To find out which strain along [111] under uniaxial stress gives MnAl (CsCl type) a density of 5.696 g/cm³, within 0.005 g/cm³, we carry out a series of LDA calculations in CP2K 2026.2. Calculations are available only at the following settings: -1.5, -0.75, 0, +0.75 and +1.5 %.

We begin at 0 % and obtain 5.741 g/cm³.

With the result too high, we can rely on a simple physical fact: stretching a crystal usually lowers its density. The setting that this suggests next is +0.75 %, and it gives 5.717 g/cm³.

From a linear estimate based on the last two runs, the target should be reached near +1.41 %. The closest setting we can use is +1.5 %, and it yields 5.694 g/cm³.

Since this agrees with 5.696 g/cm³ within the tolerance, the search is complete after three runs.